### Sb2Te2S (R3m): finding the biaxial strain in the (0001) plane that gives a wanted volume per atom

This entry tracks a search for the biaxial strain in the (0001) plane that brings the volume per atom of Sb2Te2S (R3m) to 28.896 Å³, within 0.010 Å³, using SevenNet-0+D3(BJ) calculations in SevenNet. Calculations are available only at the following settings: 0, +0.75, +1.5 and +2.25 %.

The search begins at +1.5 %, which gives 29.013 Å³. The value so far is too high. Since stretching a crystal usually gives it more volume, the next setting to try is +0.75 %, which gives 28.927 Å³. That moved toward the target without reaching it. Going further, to 0 %, gives 28.852 Å³. No setting reaches the target within the tolerance. The target of 28.896 Å³ lies between the results for 0 % and +0.75 %, which are neighbours, but neither is close enough. The nearer one is +0.75 %, with 28.927 Å³. A straight line between the two results would hit the target at about +0.44 %.